Take 15 films that contain cobalt. We're looking for a surface energy of 1.722 J/m², to within 0.100 J/m². We compute one candidate at a time, with LDA in GPAW.

We already know the mean nearest-neighbour distance of each candidate from earlier calculations. Here they are.

| candidate | crystal structure | film | mean nearest-neighbour distance (Å) |
|---|---|---|---|
| InCoCuAu(110) | F-43m | 4.3 Å | 2.55 |
| Al2CoCu(110) | P4/mmm | 4.0 Å | 2.45 |
| Ga2CoRu(110) | P4/mmm | 4.1 Å | 2.44 |
| Al2CoRu(001) | P2_1 | 9.3 Å | 2.40 |
| Co2NiGe2(11-20) | P3m1 | 7.7 Å | 2.31 |
| Al5Co2(110) | C2/m | 10.4 Å | 2.38 |
| Co2C(001) | Pnnm | 5.7 Å | 1.82 |
| ScCoTeSe(11-20) | P3m1 | 7.4 Å | 2.42 |
| ScCoSi(010) | Pnma | 7.9 Å | 2.35 |
| Al3CoAu(11-20) | P3m1 | 6.1 Å | 2.42 |
| Co2SiGe(001) | P2_1 | 8.9 Å | 2.26 |
| CoNiSiGe(110) | P4mm | 8.9 Å | 2.30 |
| CoSi2(111) | fluorite | 15.3 Å | 2.28 |
| CoB(001) | Pnma | 5.8 Å | 1.87 |
| Al3Co(111) | Cu3Au type | 10.8 Å | 2.53 |

In films that contain cobalt, earlier results link the two the other way round. A larger mean nearest-neighbour distance mostly means a lower surface energy. We let that steer the choice.

Let's begin with Co2C(001). We get 3.439 J/m².

The value is too high, so we move to a larger mean nearest-neighbour distance. We take CoSi2(111) (2.28 Å) and get 1.763 J/m².

This crystal fits. The search ends here.